The question in this section is which of 9 crystals that contain carbon has a minimum direct gap of 0.760 eV, to within 0.100 eV. The minimum direct gap was calculated one candidate at a time with AM05 in VASP. Before these calculations, the structures were relaxed using a different method, r2SCAN.

Below is a table of the candidates with their mean atomic mass, which is already known.

```
candidate     structure  mean atomic mass (u)
Mg2ZnC3N6          C2/m                 19.51
CuCSN            P6_3mc                 30.41
SnAs2H5CI3         Amm2                 55.53
SiC                 R3m                 20.05
Si8Ge7C              C2                 46.57
SnH5CI3N2          Amm2                 45.37
Y2C3N6             C2/m                 27.08
GeC         zinc blende                 42.32
GeC            wurtzite                 42.32
```

The choice of candidates was guided by earlier results for crystals that contain carbon, in which a higher mean atomic mass is mostly accompanied by a smaller minimum direct gap.

1. The first candidate is SiC, and its minimum direct gap comes out as 3.142 eV.
2. Since the result is too high, I moved to Si8Ge7C, whose mean atomic mass is higher at 46.57 u, and this gives 0.369 eV.
3. As this is too low, a crystal with a lower mean atomic mass was needed, and GeC (zinc blende), at 42.32 u, gives 3.447 eV.
4. A linear estimate based on the last two results suggests a mean atomic mass of about 46.03 u. Of the remaining crystals, SnH5CI3N2 (45.37 u) lies nearest to this, and its result is 0.809 eV.

This is close enough to 0.760 eV to meet the tolerance, so this crystal is the one that was wanted.